Finding the strain along [010] under uniaxial stress at which Nb2PtIrMo4 (Pm) reaches a given volume per atom

The aim was to find the strain along [010] under uniaxial stress at which the volume per atom of Nb2PtIrMo4 (Pm) reached 15.544 Å³, within 0.010 Å³. Calculations with LDA in the unnamed plane-wave code were used to answer this. Only the settings -1.6, -0.8, 0, +0.8 and +1.6 % were available for the runs.

At 0 %, the first run gave 15.423 Å³. At this point the result was too low. It is known that stretching a crystal usually gives it more volume. The search therefore moved to +0.8 %, which gave 15.485 Å³. A straight line through the last two runs reached the target at about +1.56 %. The nearest setting available was +1.6 %, which gave 15.548 Å³. This met the tolerance, and no further runs were needed. In total, three runs were made.